At what share of Si replaced by P is the lattice parameter a of Si (diamond) equal to 5.467 Å, within 0.001 Å? PBE calculations in CP2K 2026.2 give the answer. Calculations can be done at 0, 1.85, 3.12 and 6.25 % and at no other setting.

A run at 1.85 % yields 5.460 Å. The result is too low, and a single run cannot tell which way to move. At 3.12 % it is 5.450 Å. Moving the other way, to 0 %, gives 5.467 Å, after the last step led away from the target. Close enough to the target. Search finished after three runs.